# Finding a crystal with a chosen formation energy among crystals that contain tin

Which of 13 crystals that contain tin has a formation energy of 0.539 eV/atom, within 0.100 eV/atom? The formation energy is calculated for one candidate at a time with PBE in the unnamed code. The candidates and their mean nearest-neighbour distance, as found in earlier calculations, are as follows.

\begin{tabular}{lrr}
\hline
candidate & structure & mean nearest-neighbour distance (Å) \\
\hline
SnP & rock salt & 2.80 \\
HfSnO4 & Pmmn & 2.05 \\
Sn5SbAs6 & Cm & 2.70 \\
SrFe2SnO6 & P4/mmm & 2.08 \\
Si2GeSn3O12 & P2 & 1.75 \\
HfSi2SnO8 & Cmmm & 1.86 \\
VSn11O24 & Pmm2 & 2.00 \\
HfNbSnO6 & Imm2 & 2.17 \\
SiSn & CsCl type & 3.02 \\
Zn4SiGeSn2O12 & R3 & 1.92 \\
SnPb4Te2Se3 & Cm & 3.12 \\
Ti5SnP6 & C2/m & 2.51 \\
Si3Ge4SnPbC & Cm & 2.31 \\
\hline
\end{tabular}

Among crystals that contain tin, a larger mean nearest-neighbour distance has mostly gone with a higher formation energy in earlier results, and the search uses this as a guide.

The first candidate is SrFe2SnO6, with a formation energy of −1.515 eV/atom. Too low, so SiSn is tried next, with a larger mean nearest-neighbour distance of 3.02 Å. Its result is 0.473 eV/atom. This crystal is the one that was looked for, so the search ends after two runs.